Finding the biaxial strain in the (0001) plane that gives Hf5CuSn3 (P6_3/mcm) the wanted mean nearest-neighbour distance

At what biaxial strain in the (0001) plane does the mean nearest-neighbour distance of Hf5CuSn3 (P6_3/mcm) come to 2.773 Å, within 0.002 Å? This is settled by calculations with the unnamed plane-wave code using PBEsol. Only the settings -1, 0, +1 and +2 % are accessible to the calculations, which restricts the comparison to these points.

The search begins at +2 %, where the result is 2.808 Å. The result so far was too high, and since stretching a crystal usually moves its atoms apart, the next run used +1 %, which gave 2.797 Å. The last two results, joined by a straight line, point to a setting of about -1.2 %. The nearest one, -1 %, gives 2.774 Å. As this result falls within the tolerance around the target of 2.773 Å, the search stopped at this point.